The question is at which pressure the density of Ta2O5 (I4/mmm) reaches 5.51 g/cm³, within 0.01 g/cm³. Calculations with SevenNet-l3i5 in SevenNet answer it. Each run must use one of the settings 0, 2, 4 and 6 GPa.

Starting at 0 GPa gives a value of 5.44 g/cm³. The value so far is too low. It is known that pressure raises the density. The next setting is chosen on the side this points to. That setting is 4 GPa. It gives 5.59 g/cm³. The last two runs define a straight line. It meets the target at about 1.9 GPa. At 2 GPa, the nearest setting, the value is 5.51 g/cm³. The result matches the target of 5.51 g/cm³ within the tolerance. The search stops after three runs.